The question addressed was which of 11 crystals of space group Cm would have an effective electron mass of 0.192 mₑ with a tolerance of 0.030 mₑ. Calculations with SCAN in VASP were performed on one candidate at a time. The calculations used structures that had previously been relaxed with PBE.

Earlier calculations had already provided the minimum direct gap for each candidate, as shown below.

| candidate | minimum direct gap (eV) |
|---|---|
| Ge4SN4O | 2.77 |
| Ca2Mg4Bi3As | 0.67 |
| In4AsP3 | 0.44 |
| Zr4SN4O | 2.38 |
| AlGaCd3SnO8 | 1.04 |
| Y2Sc3AlN6 | 1.13 |
| Hf4SN4O | 3.53 |
| AlBi3O6 | 1.97 |
| Mg2Hg3Te4S | 0.30 |
| Si4SN4O | 5.40 |
| NaHf2HO5 | 3.29 |

Among crystals of space group Cm, a larger minimum direct gap had been found mostly to go with a larger effective electron mass in earlier results. The search made use of this trend.

For Ca2Mg4Bi3As, the first candidate, the calculated effective electron mass was 0.066 mₑ. As the value fell short of the target, the next candidate was Y2Sc3AlN6, whose minimum direct gap was larger at 1.13 eV. The result was 0.280 mₑ. A linear estimate based on the last two results gave a minimum direct gap of about 0.94 eV. The candidate AlGaCd3SnO8, with 1.04 eV, was closest and resulted in 0.206 mₑ. The crystal was therefore the one sought, and the search concluded.